I search 12 crystals of two elements for a minimum direct gap of 1.919 eV, allowing 0.100 eV. One candidate at a time, I compute the minimum direct gap with LDA in Elk. I took the crystal structures from earlier relaxations with r2SCAN. The mean atomic mass of each candidate is already known and listed below.

| candidate | structure | mean atomic mass (u) |
|---|---|---|
| TlF | rock salt | 111.7 |
| CrSi2 | P6_222 | 36.1 |
| SrO | rock salt | 51.8 |
| CaF2 | Pmc2_1 | 26.0 |
| SrS | rock salt | 59.8 |
| ZnSe | zinc blende | 72.2 |
| MgS | rock salt | 28.2 |
| CsH | rock salt | 67.0 |
| CsAu | CsCl type | 164.9 |
| CdS | wurtzite | 72.2 |
| AlN | wurtzite | 20.5 |
| MgSe | zinc blende | 51.6 |

Earlier results for crystals of two elements show that those with a higher mean atomic mass mostly have a smaller minimum direct gap. I use this to choose the next candidate.

For CdS, my first candidate, I obtain 0.880 eV. The value is too low, so the next candidate is MgSe, with a lower mean atomic mass of 51.6 u. It yields 2.400 eV. A linear estimate from the last two results gives a mean atomic mass of about 58.1 u. The closest remaining candidate is SrS (59.8 u), which yields 2.770 eV. With SrS I went further from the target, contrary to the rule of thumb. The mean atomic mass alone does not decide the matter, and I go on. To bring the value down I need a higher mean atomic mass, so I calculate CsH (67.0 u) and find 1.957 eV. This crystal meets the requirement, and the search ends.